The question was at which biaxial strain in the (001) plane the mean nearest-neighbour distance of MnSbSe2I (C2/m) would reach 2.689 Å, within 0.001 Å, and we answered it with PBE calculations in VASP. Only the settings 0, +1.5, +3 and +4.5 % are admissible for the calculations.

To begin with we ran at 0 %, and the result was 2.701 Å.

That first run, at the outermost setting, gave a value that was too high. Nothing lay past it, so we went the other way to +1.5 %, and the result was 2.694 Å.

The linear estimate from the last two runs put the target at about +2.6 %, so we went to +3 %, the nearest available setting. That gave 2.689 Å.

So we had hit the target within the tolerance and stopped.